An elastic constant C11 of 43.85 GPa, within 10.00 GPa, is sought among 12 crystals that contain lanthanum, calculating the candidates one by one with PBE in VASP 6.6.1.

The formation energy of each candidate, known from earlier calculations, is listed below.

| candidate | structure | formation energy (eV/atom) |
|---|---|---|
| KLaTi2O6 | Fm-3m | −3.01 |
| NaLaPI | P4/mmm | −1.24 |
| Li2LaCd | Heusler | −0.10 |
| NaLaTi2O6 | Fm-3m | −3.02 |
| NaLaO2 | I4_1/amd | −2.71 |
| LaMg | CsCl type | −0.12 |
| La2SnPbO6 | R-3 | −2.39 |
| KLaHf2O6 | P4/mmm | −3.31 |
| LaTi2TaO8 | I-4m2 | −2.99 |
| LaPd2Sn | P4/mmm | −0.66 |
| La3Sn | Cu3Au type | −0.49 |
| La2ZnP2Te | P-6m2 | −1.05 |

Among crystals that contain lanthanum, a higher formation energy has mostly come with a lower elastic constant C11 in earlier results, which guides the selection.

The calculation for NaLaO2, taken first, yields 147.42 GPa.

Since the result is too high, NaLaPI is taken next, with its higher formation energy of −1.24 eV/atom. It gives 94.78 GPa.

Too high. Moving to a higher formation energy, the next candidate is LaPd2Sn (−0.66 eV/atom), which gives 126.95 GPa.

The rule of thumb fails for LaPd2Sn, whose result moved away from the target, so more than the formation energy is at work. The search goes on. Since the result lies above the target, the next candidate should have a higher formation energy. The choice is Li2LaCd (−0.10 eV/atom), giving 44.54 GPa.

With this value inside the tolerance, the search is complete after four runs.